Question: which pressure gives Al3SbAsP (P3m1) a volume per atom of 22.364 Å³, to within 0.100 Å³? Runs with VASP 6.6.1 at the PBE level settle it. The calculations are limited to 0, 2, 4, 6 and 8 GPa.

At 0 GPa, the starting value is 24.692 Å³.

Because pressure lowers the volume per atom, a result that is too high points to 4 GPa. That run gives 23.344 Å³.

From a straight line through the last two runs, the estimate is 6.9 GPa. The run at 6 GPa, nearest to it, gives 22.793 Å³.

A linear estimate from the last two runs puts the target at about 7.6 GPa, so we run the closest setting, 8 GPa, and get 22.300 Å³.

The target, 22.364 Å³, is met within tolerance, and the search ends.

All runs, in the order made:

| pressure (GPa) | volume per atom (Å³) |
|---|---|
| 0 | 24.692 |
| 4 | 23.344 |
| 6 | 22.793 |
| 8 | 22.300 |